The task in this entry is to find, among 8 crystals of three elements, one whose elastic constant C33 is 192.9 GPa within 9.0 GPa. Each candidate is calculated separately with SevenNet-0+D3(BJ) in SevenNet. From earlier calculations, the candidates have the formation energies shown here.

| candidate | formation energy (eV/atom) |
|---|---|
| Sc4AlN5 (R-3m) | −1.947 |
| ScIn3O6 (P-3m1) | −2.073 |
| Sc3AlO6 (R3) | −3.498 |
| Mg2PBr (R3m) | −0.841 |
| Ga8Se7S (P3m1) | −0.593 |
| Mg4TeSe3 (P3m1) | −1.116 |
| MnCdSe2 (R3m) | −0.480 |
| Zn2HgO3 (R3) | −1.028 |

I choose candidates with the help of earlier results for crystals of three elements: in these, the formation energy and the elastic constant C33 mostly move in opposite directions, so a higher formation energy points to a lower elastic constant C33. Mg2PBr comes first and gives 6.8 GPa. The value falls short of the target. Next comes ScIn3O6, with a lower formation energy of −2.073 eV/atom, and it gives 208.0 GPa. On a straight line through the last two results the target lies at a formation energy of about −1.981 eV/atom, so I go to Sc4AlN5, which comes nearest among the rest at −1.947 eV/atom. It yields 419.1 GPa. The result for Sc4AlN5 moved away from the target, against the rule of thumb, so formation energy is not all that counts. I continue the search. Since the result lies above the target, I choose a candidate with a higher formation energy. It is Zn2HgO3 (−1.028 eV/atom), and the result is 191.0 GPa. This is the crystal I was looking for.